The band gap of Ca2SnTeO6 (C2/m) depends on the biaxial strain in the (001) plane. We look for the setting that gives 1.21 eV, within 0.01 eV. Each run uses PBE in GPAW. Our data set gives results at 0, +0.5, +1 and +1.5 % only.

We start at 0 %. The result is 1.35 eV. The first run used a setting at one end of the range and gave a value that is too high. Only settings on one side remain. The next run therefore uses +0.5 %, which gives 1.31 eV.

We draw a straight line through the last two results. It hits the target near +1.75 %. We run at +1.5 %, the closest setting, and get 1.21 eV. This lies within the tolerance of the target, so the search ends.